I searched for the biaxial strain in the (110) plane at which the density of TiCrN2 (P4/mmm) comes to 6.167 g/cm³, with a tolerance of 0.020 g/cm³, running MACE-MPA-0 in MACE. Keep in mind that I can only compute at -2.4, -1.2, 0, +1.2 and +2.4 %.

First I tried 0 %. That gives 6.020 g/cm³. At this point the value is too low. Since stretching a crystal usually lowers its density, I moved to −1.2 %, which gave 6.111 g/cm³.

From a linear estimate on the last two runs, the target should be at about −1.9 %. I went with −2.4 %, the nearest option, and it gives 6.198 g/cm³. Neither −2.4 % nor −1.2 % is within the tolerance, although 6.167 g/cm³ lies between their results and there is no setting in between. −2.4 % is the closest, giving 6.198 g/cm³. Linear interpolation gives about −2.0 % for the target.